## Finding the biaxial strain in the (001) plane that gives Ti5Se4 (I4/m) the wanted strain normal to the plane

For Ti5Se4 (I4/m), we search for the biaxial strain in the (001) plane that gives a strain normal to the plane of 0.698 % within 0.090 %, calculating each setting with r2SCAN in the unnamed plane-wave code. Keep in mind that calculations are available only at -1.5, -0.75, +0.75 and +1.5 %, so the answer has to be one of these settings.

The calculation at −0.75 % comes out at 0.448 %.

So far the result is too low. Recall that a crystal that is stretched in a plane usually gets thinner across it. Following that, we try −1.5 % next and obtain 0.915 %.

There is no setting that works. The target of 0.698 % falls between the results of the neighbouring settings −1.5 % and −0.75 %, and neither result is close enough. We take −1.5 %, the closer of the two, which gives 0.915 %. Connecting the two results with a straight line, the target is reached at about −1.15 %.